Calculations with PBEsol in VASP are used to find the biaxial strain in the (001) plane at which the mean nearest-neighbour distance of Sr2TiMnO6 (P4/mmm) comes to 2.046 Å, within 0.001 Å. For this question, results can be obtained at -1.6, -0.8, 0, +0.8 and +1.6 % only.

A first run was made at 0 %, giving 2.058 Å. The value obtained so far is too high. Since stretching a crystal usually moves its atoms apart, the next run is made with −0.8 %, which gives 2.052 Å. Drawing a straight line through the last two results gives about −1.60 % for the target. At −1.6 %, the nearest setting available, 2.046 Å was found. The tolerance is met, so the search is ended here.